Which of these 9 crystals that contain cadmium reaches an effective electron mass of 0.22 mₑ? A miss of up to 0.01 mₑ is allowed. We compute the effective electron mass of one candidate after another, using TASK in GPAW. The geometries come from an earlier relaxation with PBEsol. Below is the band gap for each candidate. These values come from earlier calculations.

| candidate | structure | band gap (eV) |
|---|---|---|
| MgZnCdTe3 | P3m1 | 2.298 |
| ZnCd2SeS2 | Imm2 | 2.624 |
| KLiCdTe2 | I-4m2 | 2.814 |
| CdS | wurtzite | 2.724 |
| Ga2CdS4 | I-4 | 3.776 |
| BeCd2SeS2 | Imm2 | 3.101 |
| Cd6SeS5 | P3m1 | 2.233 |
| Cd6TeSe3S2 | P31m | 2.259 |
| Mg2Cd2TeSe3 | P3m1 | 2.527 |

Earlier results for crystals that contain cadmium show a pattern. Those with a larger band gap mostly have a larger effective electron mass. This guides our choice.

Our first choice is KLiCdTe2. The calculation gives 0.26 mₑ.

This is above the target. Next comes Cd6TeSe3S2, whose band gap is smaller: 2.259 eV. It gives 0.17 mₑ.

A straight line through the last two results puts the target at a band gap of about 2.567 eV. Of the candidates left, Mg2Cd2TeSe3 comes nearest, at 2.527 eV, and it gave 0.22 mₑ.

That matches 0.22 mₑ. The search ends after three runs.